# Searching films with (111) faces for a target surface energy

Using MACE-MPA-0 in MACE, we calculate the surface energy of 11 films with (111) faces one by one until we find a value within 0.070 J/m² of 1.110 J/m². For each candidate we already have the mean nearest-neighbour distance from previous calculations, as listed here:

| candidate | crystal structure | film | mean nearest-neighbour distance (Å) |
|---|---|---|---|
| In(111) | bcc | 7.7 Å | 3.194 |
| K(111) | bcc | 7.6 Å | 4.582 |
| LiAl3(111) | Cu3Au type | 4.6 Å | 2.817 |
| Cu3Ag(111) | Cu3Au type | 4.3 Å | 2.561 |
| AlFe3(111) | Cu3Au type | 10.4 Å | 2.512 |
| ZnPt3(111) | Cu3Au type | 11.2 Å | 2.745 |
| Te(111) | Pm-3m | 7.3 Å | 3.065 |
| Ni(111) | fcc | 10.2 Å | 2.490 |
| NiSi2(111) | fluorite | 9.3 Å | 2.314 |
| CeO2(111) | fluorite | 9.5 Å | 2.347 |
| Ag3Pd(111) | Cu3Au type | 4.7 Å | 2.818 |

Earlier results for films with (111) faces show that those with a larger mean nearest-neighbour distance mostly have a lower surface energy. We use this to guide the choice of the next candidate.

1. Starting with K(111), we obtain 0.080 J/m².
2. Too low. We move to a crystal with a smaller mean nearest-neighbour distance, namely In(111) (3.194 Å), which gives 0.374 J/m².
3. That is below the target, so the next candidate should have a smaller mean nearest-neighbour distance: Cu3Ag(111), whose mean nearest-neighbour distance is 2.561 Å. It gives 0.958 J/m².
4. According to a straight line through the two most recent results, the target corresponds to a mean nearest-neighbour distance of about 2.396 Å. The candidate closest to this value is CeO2(111), with 2.347 Å, and it produces 0.582 J/m².
5. CeO2(111) did not follow the rule of thumb and moved the result away from the target. We continue, keeping in mind that mean nearest-neighbour distance is not the whole story. To bring the value up toward the target, we try a smaller mean nearest-neighbour distance. NiSi2(111), at 2.314 Å, gives 1.125 J/m².

That result is within the tolerance, so this crystal is the one sought.